### Which biaxial strain in the (0001) plane gives Cd3SeS2 (P3m1) the minimum direct gap we want

Here's the question. At what biaxial strain in the (0001) plane does the minimum direct gap of Cd3SeS2 (P3m1) reach 2.198 eV, within 0.005 eV? We answer it with PBE0@PBE calculations in GPAW. The structures weren't relaxed with the same method. That was done beforehand with PBE. Runs are possible at -3, -2, -1 and 0 %. That's the full list.

First run: -1 %. Result: 2.207 eV. We're above the target. Which way to move? One run can't say. So we try -3 %, and get 2.142 eV. The target is caught between -3 % and -1 %. We go to -2 %, between the two, and get 2.183 eV. No setting hits the target. 2.198 eV falls between the results of -2 % and -1 %, which are neighbours. Both miss the tolerance. -1 % comes closest, at 2.207 eV. Drawing a line between them, we would hit the target near -1.4 %.